Finding a crystal with a target band gap among crystals that contain fluorine

Candidate by candidate, PBEsol calculations in Quantum ESPRESSO test 11 crystals that contain fluorine for a band gap within 0.300 eV of 6.391 eV. The structures come from an earlier relaxation with PBE.

For each candidate, the table lists the mean atomic mass, which is known beforehand.

```
candidate  structure  mean atomic mass (u)
Cd2ClOF         Cmme                 59.05
BeF2          P6_222                 15.67
Cs2AuF4       I4/mmm                 76.97
NaTiTlF6       F-43m                 43.25
BiF3            Pnma                 66.49
ZrCrF6         Fm-3m                 32.15
NaScF4          R-3m                 23.99
LiAgF3           R3c                 34.36
BaNaGaF6        P312                 38.23
YScF6          P-3m1                 30.98
Li2ClF        P4/mmm                 17.08
```

For crystals that contain fluorine, earlier results link the two properties in opposite directions: where the mean atomic mass is higher, the band gap is mostly smaller. That pattern steers the search. The first candidate is ZrCrF6, and its band gap comes out at 0.000 eV. Since the value lies below the target, we choose BeF2 for its lower mean atomic mass, 15.67 u. Its result is 8.067 eV. A straight line through the last two results puts the target at a mean atomic mass of about 19.09 u. Of the remaining candidates, Li2ClF comes nearest with 17.08 u, and it gives 6.425 eV. With that, the search finds its crystal and ends.